Calculations at the PET-OMat-S level in UPET are used here to find at which biaxial strain in the (001) plane the volume per atom of Cu2GeSe3 (Imm2) equals 22.152 Å³, within 0.010 Å³. At present, the calculations can be carried out at -1.5, -1, -0.5 and 0 % only.

At -0.5 %, the first result is 22.237 Å³. Our value at this stage is too high, and stretching a crystal usually gives it more volume. The next setting is therefore -1.5 %, with a result of 22.073 Å³. Following a linear estimate from the last two results, the target lies near -1.02 %, so the next run is at -1 %. It gives 22.157 Å³. With this result inside the tolerance, no further runs are needed.